The question addressed here is which of 13 crystals that contain arsenic has a band gap of 0.278 eV, within 0.050 eV. The band gap is calculated for one candidate at a time with PBEsol in GPAW 26.7.0. The atomic positions and cell shapes were taken from earlier relaxations carried out with r2SCAN.

For all candidates, the mean atomic mass is available beforehand and appears in the table that follows.

| candidate | mean atomic mass (u) |
|---|---|
| Al4In2As3P3 (Cm) | 54.6 |
| Al2Ga2SbAs2P (Aem2) | 62.0 |
| Ga3AsP2 (P3m1) | 57.7 |
| Al5Ga3Sb7As (P1) | 79.5 |
| ZnGeAsP (P-4) | 61.0 |
| Al2Ga4As5P (P1) | 61.5 |
| Al2AsP (P3m1) | 40.0 |
| V6SiAs (Pm-3) | 51.1 |
| Ga3As2N (I-4m2) | 62.2 |
| WMoSbAsP2 (Cm) | 89.7 |
| In2BiAs (P-4m2) | 128.4 |
| B2AsP (P-4m2) | 31.9 |
| Sc4Cu2AsPSe4 (C222) | 60.7 |

Among crystals that contain arsenic, previous calculations indicate that a higher mean atomic mass generally accompanies a smaller band gap. The search is directed accordingly.

The search begins with Ga3AsP2, for which the calculation gives 1.205 eV. The value lies above the target. The next candidate is therefore Al5Ga3Sb7As, with a higher mean atomic mass of 79.5 u, and its calculation yields 0.283 eV. Al5Ga3Sb7As meets the target with a value of 0.283 eV. The search required two runs.